Goal: a density of states near the Fermi level of 0.650 states/eV per atom, within 0.020 states/eV per atom, among 12 films with (010) faces that contain germanium. One candidate per run, calculated with PBE in GPAW. Earlier calculations give the mean nearest-neighbour distance of each candidate:

| candidate | crystal structure | film | mean nearest-neighbour distance (Å) |
|---|---|---|---|
| MoSiGe(010) | P2_1/m | 5.1 Å | 2.5171 |
| Nb3W3Si8Ge4(010) | – | 12 Å, Ge at the surface | 2.6229 |
| PdPtSiGe(010) | Pmc2_1 | 12.3 Å | 2.4374 |
| BaScSiGe(010) | Amm2 | 8.5 Å | 2.7532 |
| WSiGe(010) | Cmmm | 12.1 Å | 2.6042 |
| Si6GeC(010) | Cm | 5.6 Å | 2.1073 |
| WMoSi2Ge2(010) | Cmmm | 12.1 Å | 2.5931 |
| CoNiGe2(010) | Pmc2_1 | 17.8 Å | 2.3350 |
| Ni2SiGe(010) | Pmc2_1 | 5.7 Å | 2.2841 |
| TiTaGe2(010) | Amm2 | 9.1 Å | 2.6629 |
| ZnGa4PtGe4(010) | – | 12 Å, Ge at the surface | 2.6185 |
| SiGeC(010) | C2/m | 6.9 Å | 1.7861 |

For films with (010) faces that contain germanium, the density of states near the Fermi level is mostly higher where the mean nearest-neighbour distance is larger, according to earlier results. The next candidate is chosen on this basis. The first candidate is SiGeC(010), with a density of states near the Fermi level of 0.259 states/eV per atom. Next, with a larger mean nearest-neighbour distance: Ni2SiGe(010) (2.2841 Å), giving 0.653 states/eV per atom. The search stops here, since this crystal matches 0.650 states/eV per atom.